At which share of Si replaced by Pb does the maximum gap near the Fermi level of Si3N4 (P6_3/m) come to 3.412 eV, within 0.100 eV? Calculations with B3PW91, carried out in VASP 6.6.1, are used to answer this. The geometries used here come from a relaxation carried out beforehand with HSE06. The settings for which runs can be made are limited to 0, 4.17, 8.33 and 16.67 %. Values between or beyond these cannot be calculated.

At 4.17 %, the first calculation yields 4.584 eV. This value is too high. Since a single run does not show in which direction to move, a second run is made at 0 %. It gives 6.153 eV. The straight line through the two most recent results meets the target at roughly 7.3 %. At 8.33 %, the nearest setting available, the result is 4.446 eV. Drawing a straight line through the last two points puts the target near 13.4 %. The next run is therefore made at 16.67 %, the nearest available setting, and gives 3.457 eV. This is within the tolerance, and the search ends here.